## Choice of biaxial strain in the (0001) plane for a target density in CrFeNi2P2 (P-62m)

The question is which biaxial strain in the (0001) plane gives CrFeNi2P2 (P-62m) a density of 6.821 g/cm³, allowing a deviation of 0.020 g/cm³. I answer it with VASP 6.6.1, at the PBE level. Calculations can be done at -3, -1.5, 0, +1.5 and +3 % and at no other settings.

At 0 % the result is 7.063 g/cm³. So far the result is too high. It is known that stretching a crystal usually lowers its density. This points me to +3 %, and that run gives 6.827 g/cm³. With this value inside the tolerance, the search is complete after two runs.